**Looking through films with (001) faces for the right ionisation energy**

I went looking among 11 films with (001) faces for one with an ionisation energy of 6.5 eV (tolerance 0.2 eV), running GPAW with PBEsol on one candidate after another. I already had the band gap of every candidate from previous calculations, listed below.

```
candidate     crystal structure                    film  band gap (eV)
CaF2(001)                  Pnma                  10.4 Å           6.61
Ti2SO3(001)                   –   9 Å, S at the surface           1.98
Sr2TiO4(001)             I4/mmm                   6.3 Å           1.93
ZnWO4(001)                 P2/c                   7.4 Å           2.04
ZnP2(001)              P4_12_12                  18.4 Å           1.35
MgS(001)              rock salt                   5.2 Å           3.27
SiGe2(001)                 C2/c        12.9 Å, H-capped           0.77
LiI(001)              rock salt                   8.9 Å           4.25
Bi2Se3(001)                Pnma                  11.4 Å           1.08
LiMgN(001)                 Pnma                   7.5 Å           0.17
RbHgSe(001)                   –  7 Å, Rb at the surface           0.98
```

I chose with one rule in mind: for films with (001) faces, earlier results show the band gap and the ionisation energy mostly rise together, so a larger band gap points to a higher ionisation energy.

1. The first crystal I calculated was ZnP2(001), which gave 5.0 eV.
2. That was too low. I tried MgS(001) next, with a band gap of 3.27 eV, which is larger, and found 5.8 eV.
3. A linear estimate from the two latest results gives a band gap near 4.95 eV. I picked LiI(001), whose band gap of 4.25 eV is closest, and found 6.0 eV.
4. Too low. Next I took CaF2(001), whose band gap is larger (6.61 eV), and got 7.7 eV.

The search has come up empty. From what I have computed so far, and from the rule that steered the search, the band gap of the crystal we are after ought to lie between 4.25 eV and 6.61 eV. None of the untried candidates has a value there. For LiI(001) I found 6.0 eV, which is the closest result.